Picking one of the crystals that contain nitrogen by its estimated Vickers hardness

We want to find, among 11 crystals that contain nitrogen, one whose estimated Vickers hardness is 13.60 GPa to within 0.30 GPa. Each candidate is calculated in turn with PBEsol in the unnamed plane-wave code.

For each candidate, the mean nearest-neighbour distance is known from earlier work, and the table below summarises it.

```
candidate,structure,mean nearest-neighbour distance (Å)
Al2PN,Pmn2_1,2.0176
Ga6AsN5,P31m,1.9912
AlIn3N4,P3m1,2.0500
Si3Ge3N8,R-3m,1.8367
Al2Ga3InAsN5,P3,1.9904
AlIn3As3N,P3m1,2.3976
AlIn3N4,Pm,2.0202
B3AsPN,P3m1,1.7990
InN,wurtzite,2.1562
AlGa3InN5,R3m,1.9444
AlGa2In3N6,P31m,1.9686
```

Among crystals that contain nitrogen, a larger mean nearest-neighbour distance has mostly gone together with a lower estimated Vickers hardness in earlier results. We use this to choose the next candidate. A first calculation for Al2PN gives an estimated Vickers hardness of 7.75 GPa. Below target. A candidate with a smaller mean nearest-neighbour distance is taken: Si3Ge3N8, mean nearest-neighbour distance = 1.8367 Å, giving 31.59 GPa. The linear estimate from the last two results is a mean nearest-neighbour distance of about 1.9732 Å, so we take AlGa2In3N6, whose mean nearest-neighbour distance of 1.9686 Å is nearest among those left. It gives 10.95 GPa. A straight line through the last two results puts the target at a mean nearest-neighbour distance of about 1.9517 Å. Of the remaining candidates, AlGa3InN5 comes nearest with 1.9444 Å, and it gives 13.54 GPa. This is the crystal we were looking for, so the search ends here, after four runs.